### Search over biaxial strain in the (001) plane for a wanted minimum direct gap of HfTiO4 (Pc)

Calculations with PBE in ABINIT 10.8.3 determine the biaxial strain in the (001) plane that brings the minimum direct gap of HfTiO4 (Pc) to 2.96 eV within 0.01 eV. Runs are possible only at -1, -0.5, 0, +0.5 and +1 %.

Starting at 0 %, the result is 2.91 eV.

The value is too low, and the direction is not yet known. A second run at -0.5 % gives 2.94 eV.

The last two runs, joined by a straight line, put the target near -0.83 %. At -1 %, the closest setting available: 2.96 eV.

That matches 2.96 eV within tolerance, and the search stops here, after three runs.